**Finding a crystal with a given effective electron mass among crystals that contain sulfur**

Below, 14 crystals that contain sulfur are examined one at a time until one has an effective electron mass within 0.03 mₑ of 0.29 mₑ. Each effective electron mass is calculated with rVV10 in VASP 6.6.1.

Earlier calculations give the band gap for every candidate, as shown in the following table.

\begin{tabular}{lr}
\hline
candidate & band gap (eV) \\
\hline
H3C4S2NO (P-1) & 1.034 \\
GeSnS2 (Pmc2\_1) & 1.018 \\
PTeS2 (P1) & 0.792 \\
Sn2SeS (Pmn2\_1) & 0.680 \\
PbS (rock salt) & 0.451 \\
AgBP2S6 (C2) & 1.065 \\
H27C17S (P-1) & 2.553 \\
Th2SeS5 (Pm) & 1.403 \\
ThSe2S (Pm) & 0.946 \\
InGeSb3S7 (P3m1) & 0.538 \\
ThS3 (P2\_1/m) & 1.816 \\
Ge6Sn2TeSe6S (Cm) & 0.695 \\
Ge4SnTe4S (R3m) & 0.627 \\
GeBiSb3S7 (P3m1) & 0.433 \\
\hline
\end{tabular}

Earlier results for crystals that contain sulfur show that those with a larger band gap mostly have a larger effective electron mass. This guides the choice of the next candidate. The search begins with Ge4SnTe4S, and the result is 0.25 mₑ. Too low. Moving to a larger band gap, the search takes Sn2SeS, at 0.680 eV, which returns 0.19 mₑ. With Sn2SeS the value moved the wrong way, despite its band gap. Other factors matter too, and the search goes on. Since the value falls short of the target, Ge6Sn2TeSe6S was taken next because of its larger band gap of 0.695 eV. The result is 0.28 mₑ. This is the crystal we were looking for, and the search ends here.